### Finding the pressure that gives AlBiO3 (cubic perovskite) a chosen density

At which pressure does the density of AlBiO3 (cubic perovskite) reach 9.098 g/cm³, within 0.020 g/cm³? We answer this with calculations using r2SCAN in VASP 6.6.1. Runs can be done at 0, 2.5, 5 and 10 GPa, and at no other setting.

The first setting tried is 0 GPa, which gives 8.891 g/cm³. At this point the result is too low. It is known that pressure raises the density. Applying this, the next setting is 2.5 GPa, and the run gives 8.994 g/cm³. The linear estimate from the last two runs is about 5.0 GPa. At 5 GPa, the nearest available setting, the result is 9.093 g/cm³. This lies within the tolerance around the target, and the search is complete after three runs.